Among single layers: a crystal with a target effective hole mass

Which of 8 single layers has an effective hole mass of 3.72 mₑ, within 0.10 mₑ? This is found by calculations with GLLB-SC in GPAW 26.7.0, one candidate at a time. For the structures, an earlier relaxation with r2SCAN was used. Earlier work provides minimum direct gap for each candidate, as listed in the following table.

| candidate | minimum direct gap (eV) |
|---|---|
| GaInS2 | 3.31 |
| GeBiSbTe4 | 1.55 |
| GeSnBi4Te8 | 0.70 |
| Ga4TeSe2S | 2.41 |
| GaInTe2 | 2.21 |
| GaInSe2 | 2.67 |
| In2TeSe | 2.08 |
| ZnSnS2 | 3.35 |

Earlier results are available for single layers. They show that those with a larger minimum direct gap mostly have a larger effective hole mass, and the candidates are chosen accordingly. First, GeSnBi4Te8 is calculated. The result is 0.47 mₑ. This is too low. So a crystal with a larger minimum direct gap is taken next: GaInSe2, with 2.67 eV. It gives 3.41 mₑ. The value is too low. The next candidate, GaInS2, has a larger minimum direct gap (3.31 eV). For it, 3.75 mₑ is obtained. With this crystal, the search is complete after three runs.